For Si3Sn2Pb2C3 (R3m), we seek the pressure that yields a mean nearest-neighbour distance of 2.192 Å to within 0.005 Å, by means of PET-OMat-S calculations in UPET 0.3.1. The settings considered here are limited to 0, 4, 8, 12 and 16 GPa.

The first calculation, at 8 GPa, gives 2.232 Å. The result to date is too high. It is established that pressure usually brings the atoms closer together, so the search continues with 12 GPa, for which a value of 2.206 Å is obtained. From a linear estimate through the last two points, the target should lie at roughly 14.2 GPa. At 16 GPa, the closest available setting, we obtain 2.183 Å. Neither of the neighbouring settings 12 GPa and 16 GPa reproduces 2.192 Å within the tolerance, although their results lie on either side of it. The closest value, 2.183 Å, is that of 16 GPa. A linear estimate between the two places the target at about 14.4 GPa.